The density of states near the Fermi level of ZnCo2Si (P4/mmm) should come to 0.588 states/eV per atom, within 0.005 states/eV per atom. Runs with r2SCAN in VASP search for the share of Zn replaced by Cd that gives it. Runs are possible only at 0, 33.3, 66.7 and 100 %.

Starting at 0 % gives 0.484 states/eV per atom. The opening run took the outermost setting and fell short of the target. This leaves a single direction open. Moving to 66.7 % gives 0.556 states/eV per atom. A straight line through the last two runs reaches the target at about 96 %. The nearest available setting, 100 %, gives 0.590 states/eV per atom. This is within tolerance of the target, so the search ends.